# Density of AlGa2In2P5 (R3m) as a function of biaxial strain in the (0001) plane

Target: a density of 4.237 g/cm³ (tolerance 0.010 g/cm³) for AlGa2In2P5 (R3m), adjusted through the biaxial strain in the (0001) plane. Method: r2SCAN, VASP. Within this data set, the setting takes the values -3.6, -2.4, -1.2 and 0 % only.

At 0 %, the first calculation yields 4.078 g/cm³. It is known that stretching a crystal usually lowers its density. As the value so far is too low, the next run used -2.4 % and yielded 4.230 g/cm³. This meets the target within the tolerance, so the search terminates.